The target is a volume per atom of 15.054 Å³ for TaWSi2Ge2 (C2/m), within 0.030 Å³. The corresponding biaxial strain in the (010) plane is located by a sequence of PET-MAD-S 1.6 calculations in UPET. The available runs are restricted to 0, +1, +2 and +3 %, and no intermediate settings can be computed.

The search begins at +1 %, where the value is 14.869 Å³. The current value is too low. It is known that stretching a crystal usually gives it more volume. The search therefore moves to +2 %, which yields 15.070 Å³. The result is within the tolerance, so the search is complete after two runs. The setting at which the value would be exactly 15.054 Å³ is estimated by interpolation as about +1.92 %.